Finding the pressure that sets the lattice parameter c of ZrHf4N5 (R-3m)

The target is a lattice parameter c of 39.22 Å for ZrHf4N5 (R-3m), with a tolerance of 0.05 Å. The pressure is varied, and each setting is calculated with PET-MAD-S 1.6 in UPET 0.3.1. Only the values 0, 5, 10 and 15 GPa can be sampled in the calculations.

At 15 GPa, the first run gives 38.64 Å. The last value was too low. It is known that pressure usually shortens the lattice parameters. This points to 5 GPa as the next setting. The run gave 39.12 Å.

The last step went the right way but not far enough. The next run is at 0 GPa, further on, and gives 39.39 Å. The results for 0 GPa and 5 GPa lie on either side of the target of 39.22 Å. These settings are neighbours. Neither is within the tolerance, so no setting fits. The nearest result is 39.12 Å, from 5 GPa. Between the two, a straight line reaches the target at about 3.1 GPa.